This page records a search for the biaxial strain in the (001) plane that brings the basal-plane product of resistivity and mean free path of CuAu (P4/mmm) to 7.34 ×10⁻¹⁶ Ω m² (tolerance 0.02 ×10⁻¹⁶ Ω m²), using PBEsol as implemented in VASP. Results can be obtained at 0, +0.5, +1 and +1.5 %, but not at intermediate or further settings.

The search begins at 0 %, where the result is 7.79 ×10⁻¹⁶ Ω m².

With the first run at the outermost setting and its value too high, only settings on the opposite side are left to consider. The next run, at +1 %, gives 7.45 ×10⁻¹⁶ Ω m².

A straight line through the last two runs reaches the target at about +1.32 %. The nearest available setting, +1.5 %, gives 7.34 ×10⁻¹⁶ Ω m².

This agrees with the target of 7.34 ×10⁻¹⁶ Ω m² within the tolerance, and the search ends after three runs.